The aim is to find, among 10 crystals of space group P2/m that contain platinum, one whose bulk modulus is 170.8 GPa within 2.0 GPa. Candidates are done one at a time, with SevenNet-l3i5 in SevenNet. Earlier calculations give the formation energy for each candidate. They are listed below.

| candidate | formation energy (eV/atom) |
|---|---|
| Co4NiCu2Pt | 0.03 |
| Mn3Co2Pt5 | -0.25 |
| CoNi2Pt | 0.00 |
| Al7Co3Ni2Pt2 | -0.75 |
| FeCo2Pt | -0.07 |
| Ni2PtSi4Ge | -0.31 |
| FeNiPt2 | -0.10 |
| Al7Co5Pt2 | -0.74 |
| Co2CuPt | -0.01 |
| Al7Ni5Pt2 | -0.75 |

For crystals of space group P2/m that contain platinum, earlier results link formation energy and bulk modulus. A higher formation energy usually comes with a higher bulk modulus. The next candidate is chosen on this basis. The first calculation, for Ni2PtSi4Ge, gives 140.9 GPa. The result lies below the target. Next is Co2CuPt, with a higher formation energy of -0.01 eV/atom. It gives 216.2 GPa. Joining the last two results with a straight line gives a target formation energy of about -0.19 eV/atom. Next is Mn3Co2Pt5, the closest left at -0.25 eV/atom. It gives 171.2 GPa. This is the crystal that was sought. The search ends.